Target: a lattice parameter a of 2.7449 Å (within 0.0010 Å) for CrMoCN (P-6m2). The pressure is varied and each setting is calculated with PBEsol in the unnamed plane-wave code. Calculations are available only at 0, 2, 4 and 8 GPa.

The first run, at 0 GPa, gives 2.7672 Å.
The last result is too high. As pressure usually shortens the lattice parameters, the next candidate is 4 GPa, whose run gives 2.7561 Å.
The last two results, joined by a straight line, point to about 8.0 GPa. At 8 GPa, the nearest setting, the result is 2.7455 Å.
With this run the target of 2.7449 Å is reached within the tolerance, after three runs in all.